The question is at which strain along [1-100] under uniaxial stress the volume per atom of Sn4Se3S5 (R3m) reaches 23.82 Å³, within 0.01 Å³. I approached it with PET-OMAD-S calculations in UPET. Please keep in mind that only -2.25, -1.5, -0.75 and 0 % can be computed. Intermediate settings are not accessible.

At 0 %, the calculation gives 24.12 Å³. Because stretching a crystal usually gives it more volume, and the current value is too high, the appropriate next step is -0.75 %. The run there gives 24.02 Å³.

Drawing a straight line through the two most recent points puts the target near -2.25 %, so the next run is at -2.25 %, the closest setting available, and it yields 23.83 Å³. This agrees with 23.82 Å³ within the tolerance, so no further runs are needed.